Sought: one of 8 crystals of space group P31m with a band gap of 1.51 eV, within 0.10 eV. Candidates are calculated one at a time with optB88-vdW in SIESTA 5.4.2. The volume per atom of each candidate, known from earlier calculations, is listed below.

| candidate | volume per atom (Å³) |
|---|---|
| MgZn5O6 | 12.2 |
| Mg3Si2GeP3N3 | 16.6 |
| AlB5N6 | 6.7 |
| ScAl3In2N6 | 13.1 |
| Sc2Al3InN6 | 12.9 |
| Al5BN6 | 9.9 |
| Mg3SiGe2P3N3 | 17.1 |
| Mg5ZnO6 | 12.3 |

For crystals of space group P31m, earlier results link a larger volume per atom to a smaller band gap in most cases. The choice follows this rule.

The first candidate is ScAl3In2N6, with a band gap of 2.18 eV. This is too high, so the next candidate has a larger volume per atom: Mg3Si2GeP3N3, with 16.6 Å³. It gives 1.58 eV. That is close enough to the target, and this crystal is the one looked for.